Screening of crystals of two elements for a given Debye temperature

Calculations with PBEsol+D3(BJ) in SIESTA 5.4.2 are used to find which of 12 crystals of two elements has a Debye temperature of 1016.6 K to within 40.0 K, treating one candidate at a time.

Earlier calculations provide the volume per atom for every candidate. These values are given in the following table.

| candidate | structure | volume per atom (Å³) |
|---|---|---|
| CuCl | rock salt | 15.16 |
| Al2O3 | R-3c | 8.50 |
| SrO | rock salt | 16.49 |
| HgTe | zinc blende | 34.33 |
| MgS | rock salt | 17.01 |
| InAs | zinc blende | 27.91 |
| GaAs | wurtzite | 22.51 |
| SiC | zinc blende | 10.31 |
| MgSe | zinc blende | 25.91 |
| ZnTe | wurtzite | 27.84 |
| SiC | P6_3mc | 10.31 |
| SiC | wurtzite | 10.32 |

Earlier results for crystals of two elements show that those with a larger volume per atom mostly have a lower Debye temperature. This guides the choice of candidates.

For SrO, the first candidate, the result is 463.2 K. As the value is too low, a candidate with a smaller volume per atom is selected, namely Al2O3, with 8.50 Å³. Its result is 1019.7 K. The result matches the target of 1016.6 K within the tolerance, so this crystal is the one sought, found after two runs.